Search among point defects in crystals that contain nitrogen for a target change in volume per atom

Which of 9 point defects in crystals that contain nitrogen has a change in volume per atom of 8.39 %, within 0.30 %? The change in volume per atom is calculated with PET-MAD-S 1.6 in UPET, one candidate at a time.

The distance to the site's neighbours of each candidate, known from earlier calculations, is listed below.

| candidate | crystal structure | defect | mean distance to neighbours (Å) |
|---|---|---|---|
| TiNbCN | R3m | 7.69% Cl | 2.49 |
| AlGaAsN | R3m | In-doped, cell of 28 atoms | 2.36 |
| NbN | NiAs type | F-doped, cell of 36 atoms | 2.32 |
| ZrHfTiN3 | P3m1 | 16.7% P | 2.61 |
| TaW2N3 | P-6m2 | S-doped, cell of 24 atoms | 2.39 |
| Ga3PN2 | R3 | Ge-doped, cell of 24 atoms | 2.07 |
| GaIn3N4 | P-43m | Pb-doped, cell of 32 atoms | 2.20 |
| Al5Ga3N8 | Cm | 6.25% C | 1.93 |
| Sc2AlN3 | I4/mmm | 16.7% Se | 2.73 |

Within point defects in crystals that contain nitrogen, earlier results show distance to the site's neighbours and change in volume per atom mostly rising together, a larger distance to the site's neighbours with a larger change in volume per atom. This guides the search.

The first candidate is Al5Ga3N8 with 6.25% C, with a change in volume per atom of 1.13 %.

The value falls short of the target, so the next candidate has a larger distance to the site's neighbours. Pb-doped GaIn3N4, at 2.20 Å, gives 0.81 %.

The result for Pb-doped GaIn3N4 moved away from the target, against the rule of thumb, so distance to the site's neighbours is not all that counts. Because the value is below the target, we look for a larger distance to the site's neighbours and take S-doped TaW2N3 (2.39 Å). Its result is 4.51 %.

The last two results, joined by a straight line, suggest a distance to the site's neighbours of about 2.59 Å. The nearest candidate still available is ZrHfTiN3 with 16.7% P at 2.61 Å. It gives 8.49 %.

This meets the target within the tolerance, so the search ends here with this crystal.